Our target is a lattice parameter a of 4.764 Å for Li2HfF6 (P-31m), with a tolerance of 0.010 Å. The setting we vary is the pressure, and each run uses HISS+SOC in the unnamed code. Runs are limited to 0, 3, 6 and 9 GPa, and no other setting can be chosen.

Our first setting is 6 GPa. The result is 4.818 Å.
So far the result is too high, and pressure usually shortens the lattice parameters. The search therefore moves to 9 GPa, on the side that corrects this, and obtains 4.764 Å.
With that, the target is reached within the tolerance and the workflow stops.